## Which of the crystals of space group Cm has the wanted formation energy

One candidate at a time, LDA calculations in VASP give the formation energy of 9 crystals of space group Cm, until one reaches -1.685 eV/atom within 0.060 eV/atom. Earlier calculations give the mean nearest-neighbour distance of each candidate:

| candidate | mean nearest-neighbour distance (Å) |
|---|---|
| GaIn2P3 | 2.41 |
| Be6TeSe5 | 2.22 |
| In2Cd3SiO8 | 2.00 |
| Ge2Sb2Se5 | 2.67 |
| Ga6SbN5 | 1.96 |
| Fe2NiCu | 2.42 |
| Ga2Cd3GeO8 | 1.96 |
| AlGaInAs3 | 2.46 |
| AlGaO3 | 1.81 |

The choice of candidate follows a pattern seen earlier for crystals of space group Cm. Where the mean nearest-neighbour distance is larger, the formation energy is mostly higher as well. The first candidate is AlGaO3, with a formation energy of -2.833 eV/atom. Since the value falls short of the target, Be6TeSe5 follows, with a larger mean nearest-neighbour distance of 2.22 Å. It yields -0.725 eV/atom. The last two results, joined by a straight line, reach the target at a mean nearest-neighbour distance of about 2.03 Å. Next comes In2Cd3SiO8, the closest left at 2.00 Å, which gives -1.684 eV/atom. That settles the search: this crystal is the one wanted.